## Matching the band gap of HfIn2GeO7 (Cm) to a goal through the biaxial strain in the (001) plane

Using PBEsol in GPAW 26.7.0, we look for the biaxial strain in the (001) plane that brings the band gap of HfIn2GeO7 (Cm) to 2.61 eV, with a tolerance of 0.01 eV. The available settings are limited to -3, -1.5, 0, +1.5 and +3 %.

We start at 0 % and get 2.50 eV. Too low so far. To see which way the value moves, we make a second run at +3 %, which gives 2.31 eV.

A straight line through the last two runs reaches the target at about -1.7 %. The nearest setting available is -1.5 %, which gives 2.57 eV. The change helped but fell short, so we continue in the same direction to -3 %, which yields 2.61 eV. This lies within the tolerance around the target of 2.61 eV, and the search stops after four runs.

To close this part, the table below shows each of the runs in turn, in the order they were made.

```
strain (%),band gap (eV)
0,2.50
3,2.31
-1.5,2.57
-3,2.61
```